# Finding the strain along [100] under uniaxial stress that gives Si2N2O (Cmc2_1) a wanted volume per atom

Question: what strain along [100] under uniaxial stress gives Si2N2O (Cmc2_1) a volume per atom of 11.999 Å³, within 0.010 Å³? Runs at several settings with PET-OMat-S in UPET answer it. The calculations are limited to -2, -1, 0, +1 and +2 %, and no other settings are possible.

At 0 % the result is 12.155 Å³.

So far the result is too high. From physics we know that stretching a crystal usually gives it more volume. Following that, the next run is at −1 %, which gives 12.088 Å³.

From the last two results, a straight line meets the target at roughly −2.3 %. The run at −2 %, the closest available, gives 12.005 Å³.

With this, the target 11.999 Å³ is met within the tolerance. The search is complete.

The following table sets out each of these runs in the order in which it was made.

```
strain (%)  volume per atom (Å³)
0                         12.155
−1                        12.088
−2                        12.005
```